## Finding the thickness of a film with (11-20) faces that gives MgCd2O3 (P3m1) a chosen mean nearest-neighbour distance

The question now is at which thickness of a film with (11-20) faces the mean nearest-neighbour distance of MgCd2O3 (P3m1) reaches 2.0050 Å, to within 0.0040 Å. I answer it with r2SCAN calculations in the unnamed code. Keep in mind that the only settings I am able to compute are 3.5, 5.2, 7 and 8.7 Å.

My first calculation is at 7 Å. It gives 2.0185 Å. The result lies above the target, and a second run is needed to find the direction. At 3.5 Å it comes out at 1.9603 Å. With the target somewhere between the results at 3.5 Å and 7 Å, I choose 5.2 Å next. There I get 2.0041 Å. This is close enough to the target of 2.0050 Å, and the search ends after three runs.